**Selecting by band gap among crystals of two elements**

The task is to identify, from 11 crystals of two elements, a crystal whose band gap equals 1.759 eV within 0.200 eV. I proceed candidate by candidate, calculating the band gap with mBJ in VASP. Before these calculations, I relaxed the structures with a different method, r2SCAN.

I list here the mean atomic mass of the candidates, a quantity already available for all of them.

```
candidate            mean atomic mass (u)
PbTe (NiAs type)                   167.40
Au2S3 (Fdd2)                        98.02
CaH2 (Pnma)                         14.03
InP (zinc blende)                   72.90
TiO2 (rutile)                       26.62
PbSe (rock salt)                   143.09
HfO2 (Pca2_1)                       70.16
AlAs (Pa-3)                         50.95
TlTe (I4/mcm)                      165.99
Pb3O4 (Pbam)                        97.94
K2Te (antifluorite)                 68.60
```

In earlier results for crystals of two elements, the mean atomic mass and the band gap have mostly moved in opposite directions, a higher mean atomic mass going with a smaller band gap. I follow this trend in picking the next candidate. A first calculation, for PbSe, gives 0.980 eV. The result is below the target. Moving to a lower mean atomic mass, I took Au2S3, at 98.02 u, which gives 0.708 eV. The result for Au2S3 does not follow the rule of thumb and lies further from the target. The mean atomic mass is therefore not the only factor, and I continue. As the value is too low, I went on to HfO2, whose mean atomic mass of 70.16 u is lower. The calculation gives 6.101 eV. On a linear estimate, the target corresponds to a mean atomic mass of about 92.59 u. Among the candidates not yet tried, Pb3O4 is closest with 97.94 u. Its result is 1.740 eV. This is the crystal I was looking for, so the search ends here, after four runs.